The target is a density of 5.746 g/cm³ for SrEuTi2O6 (I-42m), with a tolerance of 0.010 g/cm³. The setting to be varied is the biaxial strain in the (001) plane. All runs use MACE-MPA-0 in MACE. The choice of setting is limited. A run can be made at -1.5, -0.75, 0, +0.75 and +1.5 % only.

The first run, at 0 %, gives 5.857 g/cm³. The current value is too high. We recall that stretching a crystal usually lowers its density. This points to +1.5 % as the next setting, and the calculation gives 5.747 g/cm³. This is within the tolerance. No further run is needed.